### Selecting one of the crystals that contain copper by its maximum zone-centre phonon frequency without LO shift

The aim is to find, among 10 crystals that contain copper, one whose maximum zone-centre phonon frequency without LO shift is 203.61 cm⁻¹ within 10.00 cm⁻¹. Candidates are done one at a time, with MACE-MPA-0 in MACE 0.3.16.

The candidates and their mean nearest-neighbour distances from earlier calculations are listed in the table.

| candidate | structure | mean nearest-neighbour distance (Å) |
|---|---|---|
| CuSnP2 | I-42d | 2.36 |
| CrAlCuSb | P2_1 | 2.58 |
| AlCu6Rh | P-6m2 | 2.60 |
| Zr2CuOs | P4/mmm | 2.84 |
| ZnCu5O6 | Amm2 | 1.97 |
| Al2CuRh3 | P4/mmm | 2.56 |
| NiCuPtMo9 | P4mm | 2.72 |
| Al2Ni2Cu | P3m1 | 2.41 |
| Al3In2CuO8 | Cm | 1.90 |
| Cu3Se2S | Cmcm | 2.34 |

Earlier results on crystals that contain copper give a trend. Where the mean nearest-neighbour distance is larger, the maximum zone-centre phonon frequency without LO shift is mostly lower. The choice of candidate follows it.

1. ZnCu5O6 goes first and gives 510.45 cm⁻¹.
2. That is too high. The next candidate has a larger mean nearest-neighbour distance. It is CrAlCuSb, at 2.58 Å, and it gives 258.98 cm⁻¹.
3. A linear estimate from the last two results gives a mean nearest-neighbour distance of about 2.71 Å. The nearest remaining candidate is NiCuPtMo9, with 2.72 Å. Its result is 217.55 cm⁻¹.
4. A straight line through the last two results puts the target at a mean nearest-neighbour distance of about 2.77 Å. Of the candidates left, Zr2CuOs is closest, at 2.84 Å. It gives 208.75 cm⁻¹.

This crystal matches the target. The search ends after four runs.